Selecting one of the crystals of three elements by its formation energy

Which of 11 crystals of three elements has a formation energy of -1.621 eV/atom, within 0.060 eV/atom? To answer this, I calculated the formation energy of one candidate after another with PBE+U in VASP. From earlier calculations, I have the following values of volume per atom for the candidates.

```
candidate   structure  volume per atom (Å³)
NaEuSn         P6_3mc                 31.99
CdCo2O3        P2_1/m                 15.27
Eu2Pd2Ge         Fdd2                 23.77
CoAs2O4      P4_2/mbc                 14.85
Na10EuCd12      I-43m                 31.17
MgNi4O5        P4/mmm                  9.43
EuEr4Zn15        R-3m                 19.37
Gd2InPt2         Pbam                 23.48
V2SnO5         Cmc2_1                 11.40
Eu2Zn15Ge2       R-3m                 17.36
Fe5BiO8          R-3m                 12.24
```

For crystals of three elements, earlier calculations show that the formation energy mostly rises with the volume per atom: a larger volume per atom usually comes with a higher formation energy. This guided my choice.

The first candidate is Gd2InPt2, whose formation energy comes out as -0.993 eV/atom. Because this is too high, I picked Eu2Zn15Ge2 next, with a smaller volume per atom (17.36 Å³). The calculation yields -0.167 eV/atom. The result for Eu2Zn15Ge2 moved away from the target, contrary to the rule of thumb, so the volume per atom is clearly not the only factor. I continued the search from here. Since the result exceeds the target, the next candidate has a smaller volume per atom. I took MgNi4O5 (9.43 Å³) and obtained -1.593 eV/atom. This crystal is therefore the one I was looking for.